Finding the right share of Se replaced by P for the lattice parameter a of PtTeSe (P3m1)

You wanted to know what share of Se replaced by P brings the lattice parameter a of PtTeSe (P3m1) to 3.923 Å, give or take 0.001 Å. I ran PBE+D3(BJ) calculations in VASP to find out. I should mention that I'm limited to 0, 11.11, 16.67 and 25 %, and runs at any other setting aren't possible.

A first calculation at 25 % came out at 3.896 Å. The first run used a setting at one end of the range, and its result was too low. That leaves only the settings on one side, so I tried 16.67 % next, which gave 3.902 Å. Since the value moved towards the target without reaching it, I carried on in the same direction to 11.11 %, which gave 3.911 Å. A linear estimate from the last two points puts the target at roughly 3.7 %, so the next run was at 0 %, the closest available setting, giving 3.923 Å. That falls within the tolerance, so no further runs were needed.